The target is a minimum direct gap of 4.67 eV, with a tolerance of 0.06 eV, among 15 crystals of space group R3m. Each candidate is calculated in turn with rVV10 in the unnamed plane-wave code.

The table below lists the mean nearest-neighbour distance of each candidate, taken from earlier calculations.

| candidate | mean nearest-neighbour distance (Å) |
|---|---|
| Ga2TeSe | 2.55 |
| MoSe2 | 2.57 |
| SnPbTeSe | 3.13 |
| WSeS | 2.49 |
| MoTe2 | 2.77 |
| SnBiSbS4 | 2.82 |
| ScGeSbS4 | 2.59 |
| MoO2 | 2.05 |
| MoS2 | 2.44 |
| GeBiSbS4 | 2.74 |
| BN | 1.45 |
| SnBiSbTe4 | 3.14 |
| Al2TeSe | 2.58 |
| WS2 | 2.44 |
| WO2 | 2.07 |

Within crystals of space group R3m, earlier results point to a smaller minimum direct gap for those with a larger mean nearest-neighbour distance, in most cases. This serves as a guide in the search.

1. First in line is MoS2, with a minimum direct gap of 1.61 eV.
2. With the result too low, BN follows, having a smaller mean nearest-neighbour distance of 1.45 Å. It gives 4.65 eV.

The search ends here, since this crystal meets the target of 4.67 eV.